Question: at what biaxial strain in the (010) plane does the density of AlGa2InP4 (Cm) reach 3.767 g/cm³, within 0.009 g/cm³? I answered this with GFN1-xTB calculations in tblite. There are no runs outside -2, -1, 0, +1 and +2 %, so intermediate settings cannot be checked.

Starting at +2 % gives 3.578 g/cm³. The value so far is too low. Since stretching a crystal usually lowers its density, the next setting to try is +1 %, which gives 3.627 g/cm³. From a linear estimate the target lies at about −1.9 %, so next is −2 %, the closest available. It gives 3.768 g/cm³. This meets the target within the tolerance. Total: three runs.